I searched for the strain along [100] under uniaxial stress at which the calculated density of SrClF (P4/nmm) equals 3.987 g/cm³ within 0.005 g/cm³. All runs used PBEsol in CP2K 2026.2. I could run the calculations only at the following settings: -1.5, 0, +1.5 and +3 %.

The starting point was -1.5 %, where the value came out as 4.029 g/cm³. The last result was too high, and because stretching a crystal usually lowers its density, the following run used 0 %. It returned 4.003 g/cm³.

From a straight line through the previous two runs, I estimated about +0.9 %. The nearest setting available was +1.5 %, where the value came out as 3.976 g/cm³. The search ended without a match. The target of 3.987 g/cm³ falls between the results for the neighbouring settings 0 % and +1.5 %, but both lie outside the tolerance. I report +1.5 % as the closest, at 3.976 g/cm³, and linear interpolation places the target near +0.9 %.